## Finding the pressure at which YInPt2P (P4/nmm) reaches the wanted density of states near the Fermi level

At which pressure does the density of states near the Fermi level of YInPt2P (P4/nmm) come to 0.561 states/eV per atom, within 0.010 states/eV per atom? We answer this with LAK calculations in VASP. The crystal structures were relaxed beforehand with PBEsol. Calculations can be run at 0, 5, 10 and 15 GPa and at no other settings.

Starting at 0 GPa gives 0.593 states/eV per atom. Result of the first run: too high, at the end of the range of settings. The search therefore continues on the one remaining side, with 10 GPa, which gives 0.487 states/eV per atom.

A straight line through the last two runs reaches the target at about 3.0 GPa. The nearest available setting, 5 GPa, gives 0.538 states/eV per atom. No setting meets the target. 0 GPa and 5 GPa are neighbours and bracket 0.561 states/eV per atom, yet both miss the tolerance. Closest: 5 GPa, at 0.538 states/eV per atom. Linear interpolation places the target near 2.9 GPa.